The band gap of crystals that contain tin and the choice of a candidate

This search covers 11 crystals that contain tin. The target is a band gap of 2.1 eV, within 0.1 eV, calculated with PBE in GPAW for one candidate at a time.

Each candidate's mean atomic mass is known beforehand and given in the table.

```
candidate	structure	mean atomic mass (u)
Si2Ge5Sn	Cm	67
Sr2HfSnO6	Fm-3m	57
Cs2SnPbI5Cl	Pmmm	126
SrAl2SnO6	R3	36
Ti6Sn2B	P-62m	59
SrSnSe2	R-3m	91
LaTiAlSnO6	F-43m	43
CsSnI2Cl	Pmmm	108
VSn2	P6_422	96
HfSnC2	P3m1	80
KAu4Sn2	I4/mcm	152
```

Within crystals that contain tin, earlier data show that crystals with a higher mean atomic mass mostly have a smaller band gap. This is used to direct the search. First, VSn2 is calculated, giving 0.0 eV. This is too low, so a crystal with a lower mean atomic mass is taken next: SrAl2SnO6, whose mean atomic mass is 36 u. It gives 2.2 eV. This crystal fulfils the requirement. No further candidates are examined.